Search among crystals that contain germanium for a target density

The question was which of 11 crystals that contain germanium had a density of 9.067 g/cm³, within 0.200 g/cm³. It was answered by r2SCAN-L calculations in VASP, one candidate after another.

The mean atomic mass was available for all candidates before the search and is shown in the following table.

```
candidate	structure	mean atomic mass (u)
GeSe2	P4_12_12	76.9
MoGe	P2_13	84.3
Ni3Ge	Cu3Au type	62.2
W2SiGe3	Amm2	102.3
SiGe	P-3m1	50.4
GeO2	rutile	34.9
Ge3Sn	Fm-3m	84.1
Si3GeO8	Cmmm	23.7
MgGeP2	I-42d	39.7
GeSe2	C222_1	76.9
GeS2	P4_12_12	45.6
```

Among crystals that contain germanium, a higher mean atomic mass mostly went with a higher density in earlier results, and the search made use of this.

1. The first calculation, for GeS2, gave a density of 3.197 g/cm³.
2. This was too low, so a crystal with a higher mean atomic mass came next: W2SiGe3, with a mean atomic mass of 102.3 u. It gave 11.438 g/cm³.
3. From the last two results, a straight line pointed to a mean atomic mass of about 86.0 u. The remaining crystal closest to this was MoGe, with 84.3 u. Its result was 9.022 g/cm³.

With this, the crystal matching 9.067 g/cm³ had been found, after three runs.